We searched 10 crystals of space group Imm2 for one with a band gap of 1.19 eV, within 0.10 eV, computing the band gap of each candidate in turn with HSE06 in VASP. Before the calculations, the structures were relaxed with a different method, r2SCAN. Below, each candidate is shown with its known mean atomic mass.

```
candidate,mean atomic mass (u)
Ga3Sb2P,80.61
TiCu2Se3,68.65
In5As3P2,86.08
CdHg4S5,107.51
ZrHfTiO6,45.95
Al3Sb2P,59.24
Ga5SbAs4,77.01
ZnAl2In2CdO8,42.10
In3Sb2P,103.16
Al5As4P,46.56
```

For crystals of space group Imm2, earlier results show a smaller band gap mostly where the mean atomic mass is higher, so this trend guides the search.

A first calculation for Al5As4P yields a band gap of 2.10 eV. This is too high, so we turned to a crystal with a higher mean atomic mass: Al3Sb2P, whose mean atomic mass is 59.24 u, gives 1.52 eV. A linear estimate from the last two results points to a mean atomic mass of about 66.45 u. Among those left, TiCu2Se3 (68.65 u) is closest, with a result of 1.24 eV. This is within the tolerance, so the crystal sought has been found after three runs.